We want to find the share of Ag replaced by Pt at which CaAg5 (P6/mmm) has a density of 13.21 g/cm³, give or take 0.20 g/cm³. The runs use PBEsol in VASP 6.6.1. Keep in mind that calculations can be run only at 0, 40, 60, 80 and 100 %, so the answer has to be one of these settings.

Our starting point is 0 %, which gives 7.98 g/cm³. Because the first run already sat at the end of the range and came out too low, every remaining setting lies on one side of it. We therefore continued with 60 % and obtained 12.43 g/cm³.

Still short of the target, though the direction is right. A run at 80 % gives 13.68 g/cm³. This search finds no suitable setting. The results for 60 % and 80 % lie on opposite sides of 13.21 g/cm³, and neither is within the tolerance. The nearer is 80 %, at 13.68 g/cm³. If the result changes linearly between them, the target corresponds to about 72 %.